**Adjusting thickness of a film with (001) faces to reach a target mean nearest-neighbour distance in SnO2 (Fd-3m)**

The aim is to find the thickness of a film with (001) faces that brings the mean nearest-neighbour distance of SnO2 (Fd-3m) to 2.0701 Å, within a tolerance of 0.0020 Å. The calculations are carried out with r2SCAN in VASP. Calculations could be carried out only at the following settings: 4.5, 6.7, 9 and 11.2 Å.

The first run, at 11.2 Å, gave 2.0762 Å. Because the first run was made at the extreme setting and its result was too high, the search can proceed in one direction only. The run at 9 Å followed and gave 2.0706 Å. This result falls within the accepted tolerance around the target of 2.0701 Å. No further setting was tested.